### Lattice parameter c of Pt2Se3S (P3m1) as a function of share of Se replaced by Br

Question: at which share of Se replaced by Br does the lattice parameter c of Pt2Se3S (P3m1) reach 10.174 Å, within 0.010 Å? Answered by calculations with rev-vdW-DF2 in VASP. Given: calculations can be carried out at 0, 3.7, 8.33 and 16.67 % and at no intermediate or further setting.

Run 1 (3.7 %): 9.975 Å. The value is too low. One run does not give the direction, so a second run follows at 16.67 %: 10.174 Å. The result lies within the tolerance around the target 10.174 Å. The search stops after two runs.